The aim is to find the pressure at which MnNi (CsCl type) has a mean nearest-neighbour distance of 2.475 Å, within 0.003 Å. The runs use MEAM in LAMMPS. The possible settings are 0, 5, 10 and 15 GPa. Values between them were not calculated.

A first calculation at 15 GPa yields 2.410 Å.
So far the value was too low. The search moved to 10 GPa because pressure usually brings the atoms closer together. This run gave 2.429 Å.
The last two runs define a straight line. It meets the target at about -2.1 GPa. The next run is at 0 GPa, the nearest setting. The result is 2.476 Å.
This is within the tolerance, and the search ended.

Each run described above is listed below. The rows follow the order of the runs.

```
pressure (GPa)  mean nearest-neighbour distance (Å)
15                                            2.410
10                                            2.429
0                                             2.476
```